Among 11 crystals of space group Pm-3m that contain nitrogen, the one with a Debye temperature of 319.92 K, within 20.00 K, is sought. The Debye temperature is calculated with PET-OMat-S in UPET 0.3.1 for one candidate at a time. The following table lists the volume per atom of every candidate, as known from earlier calculations.

```
candidate  volume per atom (Å³)
HgIr3N                     14.5
Y4PN3                      17.0
ZnIr3N                     13.6
CdIr3N                     14.3
Ti3NbN4                    10.0
GaFe3N                     10.3
TlCo3N                     11.8
Mn4N                       10.5
Cr3GaN                     11.2
Co3PbN                     12.2
TiCr3N4                     9.0
```

In earlier results for crystals of space group Pm-3m that contain nitrogen, the Debye temperature is mostly lower when the volume per atom is larger. The selection of candidates is based on this.

The search starts with Mn4N, which gives 611.79 K. This result is above the target, so a crystal with a larger volume per atom is taken next: CdIr3N, whose volume per atom is 14.3 Å³. It gives 274.87 K. From the last two results, a linear estimate points to a volume per atom of roughly 13.8 Å³. Among those left, ZnIr3N is closest with 13.6 Å³. It returns 278.83 K. This result is below the target, so a crystal with a smaller volume per atom is taken next: Co3PbN, whose volume per atom is 12.2 Å³. It gives 354.68 K. The search was ended at this stage. According to the guiding rule and the values computed so far, a volume per atom between 12.2 Å³ and 13.6 Å³ would be required. None of the untried candidates has a volume per atom in that range. The closest value, 354.68 K, was obtained for Co3PbN.